**Locating a target change in volume per atom among point defects in crystals that contain selenium**

The search concerns 11 point defects in crystals that contain selenium, of which one with a change in volume per atom of 5.062 % (within 0.200 %) is wanted. Each change in volume per atom is calculated separately with PBE+D3(BJ) in GPAW. Earlier calculations give the following values of the distance to the site's neighbours for the candidates.

| candidate | crystal structure | defect | mean distance to neighbours (Å) |
|---|---|---|---|
| ZnSnSe2 | R3m | 14.3% Al | 2.3725 |
| W4SeS7 | Cm | Cl-doped, cell of 24 atoms | 2.5198 |
| GaIn3TeSe3 | P3m1 | Al-doped, cell of 32 atoms | 2.5413 |
| W2Mo2Se3S5 | Cm | In-doped, cell of 24 atoms | 2.5711 |
| NbWTe2Se2 | P3m1 | Cl-doped, cell of 36 atoms | 2.4899 |
| ZrSe2 | CdI2 type | I-doped, cell of 27 atoms | 2.9653 |
| TaWMo2Se8 | P-6m2 | 16.7% Sb | 2.7370 |
| MoTeSe | P-6m2 | Bi-doped, cell of 24 atoms | 3.0575 |
| Ga8Se5S3 | P3m1 | Fe-doped, cell of 48 atoms | 2.3974 |
| GaInTeSe | P-6m2 | Ge-doped, −0.5% biaxial strain in the (0001) plane, cell of 32 atoms | 2.5948 |
| Ge4SeS7 | P3m1 | 14.3% P | 2.5343 |

It is known from earlier results for point defects in crystals that contain selenium that the change in volume per atom is mostly larger when the distance to the site's neighbours is larger. The search is directed accordingly.

The first candidate is Cl-doped W4SeS7, for which a change in volume per atom of -0.078 % is obtained.

Too low a value is obtained, so the search moves to a larger distance to the site's neighbours. For Bi-doped MoTeSe, with 3.0575 Å, the result is 4.999 %.

With this result, the search is concluded. This crystal meets the target.